Screening crystals of space group Cm that contain arsenic by band gap

We search 14 crystals of space group Cm that contain arsenic for a band gap of 0.741 eV, with a tolerance of 0.070 eV. Candidates are calculated one by one using r2SCAN in GPAW.

Each candidate's mean atomic mass is already available. The table lists it.

| candidate | mean atomic mass (u) |
|---|---|
| Al3Ga3Sb4As2 | 77.2 |
| Zn3Al3As2PS3 | 46.2 |
| Al5Ga3As7P | 56.2 |
| Al2In3As5 | 77.3 |
| AlGa2SbAs2 | 73.0 |
| B2AsP | 31.9 |
| NbWAs2P2 | 81.4 |
| Ga3In2SbAs4 | 86.0 |
| GaBAs2 | 57.6 |
| AlB3AsPN2 | 24.2 |
| TaNb3AsP3 | 78.4 |
| Al4In2SbAs3P2 | 62.2 |
| Ta3Nb3AsP5 | 87.6 |
| AlGa3In2Sb2As4 | 84.1 |

Earlier results for crystals of space group Cm that contain arsenic show that those with a higher mean atomic mass mostly have a smaller band gap. This guides the choice of the next candidate.

For B2AsP, the first candidate, the calculation gives 1.193 eV. We need a lower value and therefore a higher mean atomic mass. The next candidate, Zn3Al3As2PS3 (46.2 u), yields 2.075 eV. Zn3Al3As2PS3 does not follow the rule of thumb: its result lies further from the target. Other factors besides the mean atomic mass matter, so we continue. Since the value is above the target, the next choice is Ga3In2SbAs4, whose mean atomic mass is higher at 86.0 u. The result is 0.337 eV. Drawing a straight line through the last two results gives a mean atomic mass of about 76.7 u for the target. Next, then, is Al3Ga3Sb4As2 (77.2 u), with 0.786 eV. With this result the target of 0.741 eV is met, and the search among the crystals is complete.